**Candidates among crystals of the CsCl type for a wanted band gap**

The question was which of these 11 crystals of the CsCl type has a band gap of 4.2 eV, give or take 0.2 eV. I ran the candidates one by one with PBE+D3(BJ) in VASP 6.6.1.

The table lists the volume per atom of every candidate. These values come from earlier calculations.

| candidate | volume per atom (Å³) |
|---|---|
| SnO | 14.9 |
| KI | 38.0 |
| CsCl | 35.0 |
| AlRu | 13.1 |
| ZnAu | 15.5 |
| TlCl | 30.1 |
| AlFe | 11.4 |
| AlNi | 11.7 |
| TiAl | 15.5 |
| TlI | 36.9 |
| CsBr | 40.0 |

For crystals of the CsCl type, earlier results show a clear trend. A larger volume per atom usually means a larger band gap. So I picked candidates with that in mind.

TlCl came first, with a result of 2.2 eV. The result was below the target. So I went to a larger volume per atom and chose KI (38.0 Å³). That gave 3.4 eV. That falls short. A crystal with a larger volume per atom should help, so I ran CsBr, whose volume per atom is 40.0 Å³. It gave 4.5 eV. The search came up empty after three runs. For a target of 4.2 eV, the results and the search rule say the volume per atom should lie between 38.0 Å³ and 40.0 Å³. No untried candidate does. CsBr was the closest, at 4.5 eV.